**Search over biaxial strain in its plane for a target minimum direct gap of WS2 (single layer)**

The aim is a minimum direct gap of 1.813 eV for WS2 (single layer), within 0.010 eV, and the biaxial strain in its plane needed for it is determined by calculation (PBE, FLEUR MaX-R8.1). The structures used here had been relaxed beforehand with PBEsol. Only the settings -1, -0.5, 0, +0.5 and +1 % are available for the runs.

A first run was made at 0 %, giving 1.950 eV.

A second run at −1 % was needed, because the value was too high and one run alone gives no direction. It yielded 2.103 eV.

A linear estimate from the last two runs places the target near +0.90 %. The closest available setting is +1 %, where 1.809 eV was obtained.

The value is accepted, since it falls within the tolerance of the target. The search ends after three runs.